Finding the biaxial strain in the (0001) plane that gives ZrS2 (R-3m) a target band gap

At which biaxial strain in the (0001) plane does ZrS2 (R-3m) attain a band gap of 1.354 eV, within 0.004 eV? MS0 calculations in VASP 6.6.1 address this. Prior to these calculations, the geometries were relaxed using r2SCAN+D3(BJ). Runs are available at -1, -0.5, 0, +0.5 and +1 % and at no intermediate values.

We start at 0 % and obtain 1.322 eV. The value falls short of the target. Since a single run gives no direction, we try -0.5 % next, obtaining 1.300 eV. The linear estimate from the last two runs is about +0.73 %. At +0.5 %, nearest to it, the result is 1.342 eV. Next comes +1 %, the setting closest to the linear estimate of about +0.79 %. It gives 1.361 eV. Although the target of 1.354 eV falls between the results for +0.5 % and +1 %, neither neighbouring setting is within the tolerance. The nearest result, 1.361 eV, comes from +1 %. Interpolating linearly gives an estimate of about +0.82 %.

The table below collects every run reported here, ordered as carried out.

| strain (%) | band gap (eV) |
|---|---|
| 0 | 1.322 |
| -0.5 | 1.300 |
| 0.5 | 1.342 |
| 1 | 1.361 |